For HfIn3N4 (Pm-3m), the aim is a density of 9.52 g/cm³, within 0.02 g/cm³, and the quantity to be varied is the biaxial strain in the (110) plane. The calculations were carried out at the PBEsol level in the unnamed plane-wave code. Calculations are, however, available only at -0.8, 0, +0.8 and +1.6 %, so the answer must be drawn from these settings alone.

At 0 %, the calculation yields 9.49 g/cm³. -0.8 % is the setting taken next. The reasoning is straightforward: the value is at present too low, and stretching a crystal usually lowers its density. At -0.8 % the calculation gives 9.57 g/cm³. The available settings do not permit the target to be met. The results for -0.8 % and 0 %, which are neighbours, lie on either side of 9.52 g/cm³, yet each misses it by more than the tolerance. 0 % gives the closest value, 9.49 g/cm³. A straight line between the two results crosses the target at around -0.30 %.